Here we search for the share of O replaced by Ge at which the gap between filled and empty levels of CaO (rock salt) equals 0.04 eV to within 0.10 eV, using HSE06 in VASP 6.6.1. For the structures, we relied on a prior relaxation with r2SCAN. Calculations are only available at the following settings: 0, 3.7, 6.25 and 12.5 %.

The first run, at 3.7 %, gives 0.71 eV. The result is too high, and with just one run the direction is unclear. We therefore try 0 %, which gives 5.32 eV. Since the last step made things worse, the next run is on the other side, at 12.5 %, and it gives 0.00 eV. That falls within the tolerance, which finishes the search after three runs. To hit 0.04 eV exactly, interpolation between the runs points to about 12.00 %.